Our target is a lattice parameter b of 2.964 Å for TaNbN2 (Pm), within 0.006 Å. We vary the share of N replaced by C and calculate each setting with PBE in VASP. Here the calculation accepts only a few settings, namely 0, 16.7, 66.7, 83.3 and 100 %.

The first run, at 100 %, gives 3.028 Å. Our first choice is the setting at one end of the range, and the result is too high. Only one side is left to search. We continue with 66.7 %, which gives 2.963 Å. With this value inside the tolerance, the search is complete after two runs.